# The Fermi velocity across crystals that contain copper: looking for a given value

The goal is to find which of 12 crystals that contain copper has a Fermi velocity of 3.632 ×10⁵ m/s, within 0.200 ×10⁵ m/s. The Fermi velocity is calculated with RPBE in VASP 6.6.1, one candidate at a time. The crystal structures had been relaxed with PBE before these calculations. For all candidates, the mean atomic mass is already available. The following table lists it.

| candidate | mean atomic mass (u) |
|---|---|
| NiCu (P4/mmm) | 61.12 |
| CoCu3 (R-3m) | 62.39 |
| InCuPd (P3m1) | 94.93 |
| InCuAg (P3m1) | 95.41 |
| CuO (P4_2/mmc) | 39.77 |
| Cu3Ru (R-3m) | 72.93 |
| GaCuTe2 (R-3m) | 97.12 |
| Hf2CuPt (P4/mmm) | 153.90 |
| NiCu3 (R-3m) | 62.33 |
| InCoCu (P3m1) | 79.10 |
| CoCu2 (I4/mmm) | 62.01 |
| InNiCu (P3m1) | 79.02 |

The choice of candidate follows earlier results. For crystals that contain copper, the mean atomic mass and the Fermi velocity mostly rise together.

First, Cu3Ru is calculated. The result is 4.335 ×10⁵ m/s. This is too high. The next choice is CoCu3, which has a lower mean atomic mass of 62.39 u. Its result is 4.513 ×10⁵ m/s. With CoCu3, the search moved in the wrong direction. This goes against the rule of thumb. Other things besides the mean atomic mass must matter. The next step follows. Since the value is too high, the search moves to a lower mean atomic mass. The next candidate is NiCu, with 61.12 u. It gives 2.711 ×10⁵ m/s. The last result is below the target. So I looked for a higher mean atomic mass. NiCu3 has a mean atomic mass of 62.33 u and gives 5.331 ×10⁵ m/s. This result is too high. So the next candidate should have a lower mean atomic mass. I chose CoCu2, with a mean atomic mass of 62.01 u. It gives 3.540 ×10⁵ m/s. The target of 3.632 ×10⁵ m/s is met within the tolerance. The search over crystals took five runs.